Searching crystals of three elements for a target degree of spin polarisation near the Fermi level

Among 14 crystals of three elements, we search for one with a degree of spin polarisation near the Fermi level of 57 % within 3 %. Candidates are computed one by one using LDA (VWN) in FLEUR MaX-R8.1. Prior to these calculations, the geometries were relaxed using rev-vdW-DF2. Known values of mean atomic mass for all candidates are given in the following table.

| candidate | structure | mean atomic mass (u) |
|---|---|---|
| V2Ge2O5 | P-3m1 | 36.35 |
| VPtS4 | P2/m | 62.38 |
| VWS4 | P-6m2 | 60.50 |
| ReWS4 | P-6m2 | 83.05 |
| TaCrTe4 | P-6m2 | 123.89 |
| VCrTe4 | P2/m | 102.22 |
| CoAuSn4 | C2/m | 121.79 |
| Cr2TeSe | P4mm | 77.64 |
| Ga2FeS4 | P-3m1 | 46.22 |
| TaCrTe4 | P2/m | 123.89 |
| VSn2S6 | P-3m1 | 53.41 |
| MnTeS | P-6m2 | 71.53 |
| CrPtS4 | P2/m | 62.55 |
| ReSnSe4 | P2/m | 103.47 |

Earlier results for crystals of three elements indicate that those with a higher mean atomic mass mostly have a lower degree of spin polarisation near the Fermi level, which is used to guide the search.

The first candidate, VWS4, gives a degree of spin polarisation near the Fermi level of 10 %. Since the value is too low, Ga2FeS4 is tried next, having a lower mean atomic mass of 46.22 u. It yields 44 %. Next comes V2Ge2O5, whose mean atomic mass of 36.35 u is closest to the linear estimate of 40.76 u. Its result is 58 %. The result matches the target of 57 %, so this crystal is the one sought.